For Pb5Te2SeS2 (I4mm), a volume per atom of 32.553 Å³ is wanted, with a tolerance of 0.060 Å³. The biaxial strain in the (110) plane is changed from run to run, and the volume per atom is calculated each time with MACE-MPA-0 in MACE. The choice of settings is limited, since a run can be set up only at 0, +0.8, +1.6 and +2.4 %.

First, the calculation is run at 0 %, giving 31.730 Å³.

A value that is too low has been obtained. As stretching a crystal usually gives it more volume, the next run is made at +1.6 %. This run yields 32.582 Å³. The difference from the target, 32.553 Å³, is now within the tolerance, so the search can be ended.